Calculations at the PET-OMAD-S level in UPET are used here to find, one by one, which of 11 crystals that contain lutetium has a density of 7.969 g/cm³, within 0.200 g/cm³.

Each candidate comes with a known mean atomic mass, listed here.

| candidate | structure | mean atomic mass (u) |
|---|---|---|
| LuTiH4 | P4/mmm | 37.81 |
| LiLu2AgS4 | Pm | 74.12 |
| LuNi2 | cubic Laves | 97.45 |
| LuYOs4Si4 | Cmmm | 113.71 |
| LuNbO4 | I4_1/amd | 55.31 |
| LuYO3 | P-3m1 | 62.37 |
| LiLuCu2 | Heusler | 77.25 |
| LuScN2 | C2/m | 61.98 |
| Lu3PbC | Pm-3m | 148.82 |
| LuI2 | fluorite | 142.92 |
| Lu2Pt2BiSb | R3m | 178.47 |

For crystals that contain lutetium, earlier results indicate that density is mostly higher where mean atomic mass is higher. The search uses this to pick candidates. Starting with Lu3PbC, the calculation gives 11.629 g/cm³. Since the result is too high, LiLuCu2 is chosen next for its lower mean atomic mass of 77.25 u, and it gives 7.862 g/cm³. With this result the crystal that was looked for has been found.